# Search over biaxial strain in the (001) plane for a chosen minimum direct gap of NaLiIn4Ag2S8 (C2)

r2SCAN calculations in the unnamed plane-wave code are used to find the biaxial strain in the (001) plane at which NaLiIn4Ag2S8 (C2) has a minimum direct gap of 1.606 eV, to within 0.010 eV. Calculations can be done at 0, +1.5, +3 and +4.5 % only.

The first run, at 0 %, gives 1.635 eV. The first run used a setting at one end of the available range, and its value came out too high. Only settings on one side remain, so the next run uses +3 %. It gives 1.544 eV. Drawing a straight line through the last two results gives about +1.0 %. +1.5 % is the nearest setting and yields 1.610 eV. This is within the tolerance, so the search ends.